Finding the pressure that gives Ge3Sn3TeSe3S2 (Amm2) the wanted lattice parameter b

We looked for the pressure at which the lattice parameter b of Ge3Sn3TeSe3S2 (Amm2) comes to 5.767 Å, give or take 0.002 Å. All runs were done with PBEsol in VASP. Runs exist for 0, 0.5, 1 and 1.5 GPa and for no other settings.

Starting at 0.5 GPa, we get 5.750 Å. So far the result is too low. We know that pressure usually shortens the lattice parameters, so the search moves to 0 GPa. That run gives 5.767 Å. This lands within the tolerance around the target of 5.767 Å, so no further runs are needed.